### Al2GaInO6 (R3): biaxial strain in the (0001) plane required for a specified volume per atom

For Al2GaInO6 (R3), the biaxial strain in the (0001) plane is varied until the volume per atom reaches 10.28 Å³ within 0.03 Å³. All runs use PBE in Quantum ESPRESSO 7.5. The workflow accepts -1.2, 0, +1.2 and +2.4 % as settings and no others.

A first calculation at 0 % gives 10.12 Å³.

The current value is too low. Since stretching a crystal usually gives it more volume, the next run uses +1.2 %, which gives 10.28 Å³. This value is close enough to the target, and the search stops here.